We calculate the minimum direct gap of AlInAsP (Pmm2) with G0W0@PBE in ABINIT at several values of the pressure until it equals 1.514 eV within 0.010 eV. All structures had been relaxed with PBE first. The calculations can be run at 0, 0.5, 1 and 2 GPa and at no other setting.

The first run, at 0 GPa, gives 1.401 eV. With the extreme setting the value is too low, which leaves settings on one side only. 0.5 GPa comes next and gives 1.459 eV. The last two runs, joined by a straight line, point to about 0.97 GPa. At 1 GPa, the closest available, the result is 1.514 eV. This lies within the tolerance. Done after three runs.